Matching a target minimum direct gap within crystals of four elements

Which of 8 crystals of four elements comes to a minimum direct gap of 3.380 eV, give or take 0.050 eV? To find out, PBE calculations in VASP are run for one candidate at a time. Earlier calculations give the formation energy of each candidate, as listed in the table below.

```
candidate,formation energy (eV/atom)
Li2TaNbO6 (P4mm),-2.61
Zn2Al3GaO8 (Cm),-2.30
Hf2GeSnO8 (Immm),-2.55
Zr2TiSiO8 (P-4m2),-2.82
ZrHfTi2O8 (I-4m2),-3.19
YScGaN3 (I4mm),-1.10
TiTeH2O6 (R-3),-1.33
HfAg2WO6 (C2),-1.92
```

The choice is guided by earlier results for crystals of four elements, in which the minimum direct gap mostly falls as the formation energy rises.

The calculation for Zn2Al3GaO8, the first candidate, yields a minimum direct gap of 2.204 eV. To bring the result up, a crystal with a lower formation energy is needed, and ZrHfTi2O8, with a formation energy of −3.19 eV/atom, gives 3.388 eV. This meets the target of 3.380 eV within the tolerance, so this crystal is the match, after two runs.